**Adjustment of strain along [0001] under uniaxial stress to obtain a prescribed density for CoPtO2 (R-3m)**

It is to be determined at which strain along [0001] under uniaxial stress the density of CoPtO2 (R-3m) reaches 11.485 g/cm³, within 0.006 g/cm³. This is answered by calculations with r2SCAN in the unnamed code. Calculations can be performed only at 0, +0.75, +1.5 and +2.25 %.

The initial setting is +1.5 %, for which the calculation gives 11.527 g/cm³.

Because stretching a crystal usually lowers its density and the current value is too high, +2.25 % is chosen for the next run. It yields 11.486 g/cm³.

The search therefore ends, the target of 11.485 g/cm³ having been reached within the tolerance after two runs.